**Choice of the strain along [110] under uniaxial stress for a prescribed transverse strain of Mg2Al5 (I4/mmm)**

Calculations with PBEsol (VASP) are used to find the strain along [110] under uniaxial stress that brings the transverse strain of Mg2Al5 (I4/mmm) to 0.40 %, within 0.06 %. Calculations are available only at the following settings: -2.4, -1.2, +1.2 and +2.4 %.

The search starts at +1.2 %, giving -0.34 %. The current value is too low. Since a crystal that is stretched in one direction usually shrinks across it, the next run uses -2.4 % and gives 0.63 %. The linear estimate is -1.5 %. The nearest setting, -1.2 %, is calculated next and gives 0.38 %. This meets the target of 0.40 % within tolerance, and the search stops.